Searching crystals of space group R3 for a wanted formation energy

Goal: a formation energy of -0.43 eV/atom, within 0.10 eV/atom, among 16 crystals of space group R3. Method: PBE in VASP 6.6.1, applied to one candidate after another. We already know the mean atomic mass of every candidate. It is listed below:

```
candidate       mean atomic mass (u)
Ba3MgZn2B3O9F3                 38.12
Co3RhSi4                       49.01
Y2ScAlO6                       34.57
Sc3AlO6                        25.78
ZrHfCd2O6                      59.05
FeNi2SbO6                      39.10
Al5In4Ni6                      63.09
Y3TiO6                         41.06
MnCoSn2O6                      44.73
GdAl2GaO6                      37.69
FeRuSb2O6                      49.64
NaTiAgWO6                      45.86
LaGaIn2O6                      53.43
AlBi3O6                        74.99
AlBiO3                         56.79
La2ScAlO6                      44.58
```

For crystals of space group R3, mean atomic mass and formation energy tend to rise together. A higher mean atomic mass mostly means a higher formation energy. This trend steers the search.

We calculate Co3RhSi4 first. Its formation energy is -0.63 eV/atom. The last result is too low. So the next candidate has a higher mean atomic mass: FeRuSb2O6, at 49.64 u. It gives -1.05 eV/atom. The result for FeRuSb2O6 moved away from the target, against the rule of thumb. So the mean atomic mass is not all that counts. The search continues. We are below the target. We pick a crystal with a higher mean atomic mass. That is AlBiO3, with 56.79 u, and it gives -1.92 eV/atom. The rule of thumb does not hold for AlBiO3. Its result moved away from the target. Clearly, the mean atomic mass is not the only factor. We are below the target. We pick a crystal with a higher mean atomic mass. That is Al5In4Ni6, with 63.09 u, and it gives -0.37 eV/atom. The target was -0.43 eV/atom. This crystal meets it, so the search stops here.